Search over strain along [0001] under uniaxial stress for a given Poisson's ratio of GaN (wurtzite)

This search determines the strain along [0001] under uniaxial stress that gives GaN (wurtzite) a Poisson's ratio of 0.270 within 0.001. Each run is a PBEsol calculation in Quantum ESPRESSO 7.5. Only the following settings can be computed: -3.6, -2.4, -1.2 and 0 %.

The first run, at 0 %, gives 0.263. Starting from an extreme setting gave a value that is too low. That leaves settings on one side only, and the next run, with −2.4 %, gives 0.276.

The last two runs define a straight line that meets the target at about −1.3 %. Running at the nearest available setting, −1.2 %, gives 0.270. The result lies close enough to the target of 0.270, so no further run is needed.